## Step by step: reaching a chosen volume per atom in AlInP2 (P-4m2) by changing the strain along [001] under uniaxial stress

We want to find the strain along [001] under uniaxial stress at which AlInP2 (P-4m2) has a volume per atom of 22.79 Å³, allowing 0.01 Å³ either way. Each run is a calculation with PBEsol in VASP 6.6.1. Runs are available at -1, -0.5, 0, +0.5 and +1 % and at no other settings.

To begin, we try 0 %. The result is 22.75 Å³. The value so far is too low. We know that stretching a crystal usually gives it more volume, so the next setting to try is +0.5 %. It gives 22.79 Å³. This result is close enough to the target, so the search stops after two runs.